# Search for the pressure that gives TiCu (P4/nmm) a target change in volume per atom

Sought: the pressure at which the change in volume per atom of TiCu (P4/nmm) reaches −1.956 %, within 0.100 %. This is answered by calculations with PBEsol in the unnamed code. The available settings are limited to 1.5, 3, 4.5 and 6 GPa.

The search begins at 6 GPa, which gives −3.697 %.

An extreme setting was used first and produced a result below the target. Only one side of the range is left to search. 4.5 GPa gave −2.838 %.

A straight line through the two latest results meets the target at about 3.0 GPa. The setting 3 GPa is taken as nearest and gives −1.937 %.

This is close enough to the target. The search was completed in three runs.